This study searches for the share of Ga replaced by Gd that brings the net spin moment per atom of Ga2O3 (R-3c) to 1.4 μB, to within 0.1 μB, using PBEsol+U calculations in VASP. The calculations start from structures that had previously been relaxed with PBEsol. Only the settings 25, 50, 75 and 100 % were available for the runs.

Starting from 75 %, the first result is 2.1 μB. As the result is too high and the direction of change is not yet known, we try 100 % next and obtain 2.8 μB. According to a straight line through the previous two runs, the target lies at about 50 %. At 50 %, the setting closest to this, the calculation gives 1.4 μB. The result lies within the tolerance, and the search is complete after three runs.